SevenNet-0 calculations in SevenNet locate the strain along [111] under uniaxial stress that gives CrRh3 (Cu3Au type) a mean nearest-neighbour distance of 2.674 Å, within 0.001 Å. The available runs cover 0, +1.2, +2.4 and +3.6 % and no settings in between.

At 0 %, the first run yields 2.694 Å. The search opens at the extreme end of the range, and the result there is too high. That leaves settings on one side only. We run +1.2 % next and obtain 2.684 Å.

The linear estimate from the last two runs puts the target near +2.4 %. We run the closest setting, +2.4 %, and get 2.674 Å. This is close enough to 2.674 Å to meet the tolerance, so no further runs follow.